### Determination of the thickness of a film with (10-10) faces that gives ZnS (P6_3mc) a prescribed minimum direct gap

Calculations with r2SCAN in the unnamed code are used to find the thickness of a film with (10-10) faces at which the minimum direct gap of ZnS (P6_3mc) comes to 2.301 eV, allowing a deviation of 0.008 eV. The crystal structures had previously been relaxed with PBE, and these calculations were made on the relaxed structures. The available settings are restricted to 6.7, 10, 13.3 and 16.7 Å, and no intermediate values can be computed.

At 10 Å, the starting point, the result is 2.366 eV. The value exceeds the target. One run alone does not indicate the direction of change, so a further run follows at 16.7 Å, giving 2.278 eV.

As 10 Å and 16.7 Å give results on opposite sides of the target, the next run is placed between them, at 13.3 Å. Its result is 2.297 eV. The result is thus close enough to the target, and the search is complete after three runs.